## The ionisation energy of InCuSe2 (I-42d) and the thickness of a film with (110) faces needed to hit the target

My goal was an ionisation energy of 5.14 eV for InCuSe2 (I-42d), within 0.02 eV, by adjusting the thickness of a film with (110) faces. I did the calculations in GPAW 26.7.0 at the PBEsol level. Of all the settings, only 4.1, 6.1, 8.2 and 10.2 Å are open to me for runs.

I started at 10.2 Å and got 5.02 eV. The value from my first run was too low, and that run had used the last setting available in that direction. That left one side only, so I tried 8.2 Å and got 5.05 eV. Still not far enough, so I pushed on to 6.1 Å, which gave 5.15 eV. This is close enough to 5.14 eV, and the search ended with that run.